### Locating a target minimum direct gap among crystals that contain gallium

Among 9 crystals that contain gallium, the search is for one with a minimum direct gap of 0.95 eV within 0.10 eV, using r2SCAN calculations in VASP, one candidate at a time. From earlier calculations, the volumes per atom of the candidates are as follows.

```
candidate   structure  volume per atom (Å³)
Sc3Al4GaN8         Cm                11.924
GaInB2N4        P-42m                 9.252
Al2GaAs2P        P3m1                22.002
Ga2CuAuO4       P-6m2                11.531
Al2GaB3N6        P3m1                 8.343
AlGa3InSb5        R3m                30.235
LuGaO3           Pnma                10.748
Ga6AsP5          C222                20.611
GaBPN            P3m1                11.810
```

Earlier results for crystals that contain gallium show that those with a larger volume per atom mostly have a smaller minimum direct gap, and this guides the choice.

1. Starting with LuGaO3, the calculation gives 4.63 eV.
2. Too high. Next comes AlGa3InSb5, whose volume per atom is larger, at 30.235 Å³, and its result is 0.25 eV.
3. Too low. Next comes Al2GaAs2P, whose volume per atom is smaller, at 22.002 Å³, and its result is 1.88 eV.

Here the screening comes to an end with no hit. The rule behind the search, together with the results so far, calls for a volume per atom between 22.002 Å³ and 30.235 Å³, and the list of untried candidates holds none in that range. With 0.25 eV, the value for AlGa3InSb5 was the closest.